Out of 10 crystals of space group R-3m that contain selenium, which one has an effective electron mass of 0.49 mₑ (within 0.01 mₑ)? To find out, we calculated the effective electron mass for the candidates one after the other, using PBEsol in GPAW 26.7.0. Here are the minimum direct gaps of all the candidates, as found in earlier calculations.

```
candidate	minimum direct gap (eV)
CsScSe2	1.90
CsPt2Se3	1.00
K4TeSe	2.03
NaYSe2	2.68
MgZnSe2	0.63
CsBiSe2	1.33
SrMgSe2	2.25
CsYSe2	2.38
Sn2SeO3	1.65
BaMgSe2	1.92
```

Previous results for crystals of space group R-3m that contain selenium suggest that the minimum direct gap and the effective electron mass tend to rise together: a larger minimum direct gap mostly means a larger effective electron mass. We let this guide our choice.

The first candidate is CsYSe2, and its effective electron mass comes out as 0.45 mₑ.

The value is below the target, so we picked NaYSe2, which has a larger minimum direct gap (2.68 eV). Its result is 0.48 mₑ.

Since this is within the tolerance of the target, we can stop here.